### Search over biaxial strain in the (001) plane for a target density of Ba2HfTiO6 (P4/mmm)

Calculations with PBEsol in VASP were used to find at which biaxial strain in the (001) plane the density of Ba2HfTiO6 (P4/mmm) came to 7.54 g/cm³, within 0.02 g/cm³. The settings open to the runs were limited to -1.5, -0.75, 0, +0.75 and +1.5 %.

The starting point was 0 %, where the value came out as 7.38 g/cm³. At this point the result was too low. It is known that stretching a crystal usually lowers its density, so the search moved to -0.75 %. This gave 7.46 g/cm³. A linear estimate from the last two runs put the target at about -1.50 %, so the next run was at -1.5 %, the closest setting available. It gave 7.54 g/cm³. The result matched the target of 7.54 g/cm³ within the tolerance, and no further runs were made.